The pressure giving a lattice parameter b of 2.49 Å ± 0.01 Å for Fe2Co2Ni (C2/m) is sought. Runs are made with SevenNet-0 in SevenNet 0.13.0. No settings other than 0, 2.5, 5 and 10 GPa can be run.

A first run at 0 GPa gives 2.54 Å. Result so far: too high. It is known that pressure usually shortens the lattice parameters. Accordingly, 5 GPa was run next and gave 2.45 Å. The linear estimate is about 2.8 GPa. Nearest setting: 2.5 GPa. Result: 2.49 Å. This meets the target: 2.5 GPa, with 2.49 Å, after three runs.

The runs are summarised in the following table, in order of execution.

```json
[
  {"pressure (GPa)": 0, "b (Å)": 2.54},
  {"pressure (GPa)": 5, "b (Å)": 2.45},
  {"pressure (GPa)": 2.5, "b (Å)": 2.49}
]
```